Calculations with PET-MAD-S 1.6 in UPET were used to determine at which biaxial strain in the (001) plane the volume per atom of Sn2P (I4_1/amd) comes to 23.93 Å³, within 0.03 Å³. Runs are available at 0, +0.75, +1.5 and +2.25 % and at no other settings, which means the setting in question can only be one of these.

The first run, at 0 %, gives 23.52 Å³. It is known that stretching a crystal usually gives it more volume. With the current value too low, this pointed the search toward +1.5 %, and the run there gave 23.91 Å³. The result is within the tolerance of the target, which concludes the search.